**Screening of point defects in crystals that contain nitrogen for change in volume per atom**

For 10 point defects in crystals that contain nitrogen, the question is which one reaches a change in volume per atom of 2.65 % within 0.20 %. One candidate after another is calculated with PBE, using the unnamed code. For each candidate, the distance to the site's neighbours is known from earlier calculations and is given here.

| candidate | crystal structure | defect | mean distance to neighbours (Å) |
|---|---|---|---|
| Hf5N5O2 | C2/m | V-doped, cell of 36 atoms | 2.14 |
| Hf5C3N2 | R-3m | S-doped, cell of 30 atoms | 2.51 |
| AlGaInN3 | Cm | Zn-doped, cell of 24 atoms | 2.03 |
| ZrTi3N4 | Cmmm | Bi-doped, cell of 32 atoms | 2.34 |
| Ta3NbN4 | Cmm2 | 12.5% S | 2.35 |
| Ta2NbCN2 | Pm | Sb-doped, cell of 36 atoms | 2.33 |
| Sc3InN4 | C2/m | Ge-doped, cell of 32 atoms | 2.16 |
| HfSi2N4 | Cc | 4.17% O | 1.75 |
| Mg3BN3 | P6_3/mmc | Si-doped, cell of 56 atoms | 1.65 |
| ZrHfTiN3 | Imm2 | F-doped, cell of 30 atoms | 2.43 |

Earlier results for point defects in crystals that contain nitrogen show that those with a larger distance to the site's neighbours mostly have a larger change in volume per atom, and this guides the choice.

The first candidate is Zn-doped AlGaInN3, with a calculated change in volume per atom of −2.44 %. This is too low, so a crystal with a larger distance to the site's neighbours comes next: S-doped Hf5C3N2, whose distance to the site's neighbours is 2.51 Å. It gives 2.53 %. This crystal is therefore the one sought, and the search ends.